A worked search: the formation energy of crystals of space group R3

In this example we had 12 crystals of space group R3 and wanted to find one with a formation energy of -3.443 eV/atom, within 0.060 eV/atom. We calculated the formation energy with r2SCAN+D3(BJ)-ATM in the unnamed code, one candidate at a time. The volume per atom of each candidate was already known from earlier calculations. We listed these values in the table below.

| candidate | volume per atom (Å³) |
|---|---|
| LaSc2BiO6 | 13.42 |
| KLiTaNbO6 | 12.37 |
| HfZn2SiO6 | 9.90 |
| SrCaTi2O6 | 12.51 |
| LiTa2AgO6 | 11.45 |
| Zn2SiSnO6 | 9.74 |
| KLiNb2O6 | 12.38 |
| LaLuSc2O6 | 12.95 |
| YAl3O6 | 9.54 |
| HfZn2SnO6 | 11.40 |
| Y3AlO6 | 12.52 |
| KLiTa2O6 | 12.22 |

Our choice was guided by earlier results for crystals of space group R3. In those, a larger volume per atom had mostly come with a lower formation energy.

The search started with LaLuSc2O6. The calculation gave -3.845 eV/atom.

The result was below the target. We therefore picked KLiTa2O6, with a smaller volume per atom of 12.22 Å³, and got -2.901 eV/atom.

A straight line through the last two results put the target at a volume per atom of about 12.64 Å³. Of the candidates left, Y3AlO6 came nearest (12.52 Å³), and it gave -3.661 eV/atom.

Using a linear estimate from the last two results, we expected the target at a volume per atom of about 12.43 Å³. Among the remaining candidates, KLiNb2O6 was nearest, at 12.38 Å³. It gave -2.752 eV/atom.

The result was above the target. We therefore picked SrCaTi2O6, with a larger volume per atom of 12.51 Å³, and got -3.403 eV/atom.

That was close enough, and we had found the crystal we were after.